For GaAs (wurtzite), which thickness of a film with (11-20) faces gives an ionisation energy of 5.8 eV, to within 0.1 eV? Calculations with r2SCAN, run in GPAW 26.7.0, will tell us. The set of available settings is limited to 4.1, 6.1, 8.1 and 10.2 Å.

Starting at 8.1 Å, we obtain 5.5 eV.

This is too low. With only one run it is not clear which way to go, so a second run is made at 6.1 Å. It gives 5.6 eV.

Not far enough yet, so the next run goes further, to 4.1 Å. The result is 5.8 eV.

As this falls within the tolerance, we stop the search, having made three runs in total.